We wanted to find the pressure at which the c-axis Drude plasma energy of WSi2 (I4/mmm) came to 3.10 eV, within 0.01 eV, and answered this with PBEsol calculations in the unnamed plane-wave code. Calculations were limited to the settings 0, 2, 4 and 6 GPa.

Starting at 0 GPa, we found 3.06 eV. With the first run at the end of the available range and its result too low, every remaining candidate lay on one side. We took 2 GPa next and obtained 3.10 eV. The value was within the tolerance of the target, which ended the search.